We are looking for a crystal with an effective hole mass of 0.177 mₑ, within 0.020 mₑ, among 8 crystals that contain selenium. The effective hole mass of each candidate is calculated with r2SCAN+rVV10 in the unnamed plane-wave code, one by one. These calculations start from structures that had already been relaxed with another method, PBE+D3(BJ). The minimum direct gap of every candidate is known from previous calculations. Here they are:

```
candidate   structure  minimum direct gap (eV)
InSe            P-6m2                      0.7
W2SeS3             Cm                      1.7
W2Mo2SeS7          Pm                      1.5
In4TeSe2S          Cm                      0.6
Ga4TeSe3         P3m1                      0.9
Ga6TeSe3S2         Cm                      1.3
SnSeS            C2/m                      1.2
Ga2TeSe         P-6m2                      0.5
```

The choice is guided by a pattern seen earlier in crystals that contain selenium. Those whose minimum direct gap is larger mostly have a larger effective hole mass.

1. We start with W2SeS3, which comes out at 0.642 mₑ.
2. That is too high, so the next pick has a smaller minimum direct gap: Ga4TeSe3, at 0.9 eV. It gives 0.219 mₑ.
3. Drawing a straight line through the last two points suggests a minimum direct gap of roughly 0.8 eV. The nearest remaining candidate is InSe (0.7 eV), which gives 0.182 mₑ.

That settles it: this crystal is the one we were after.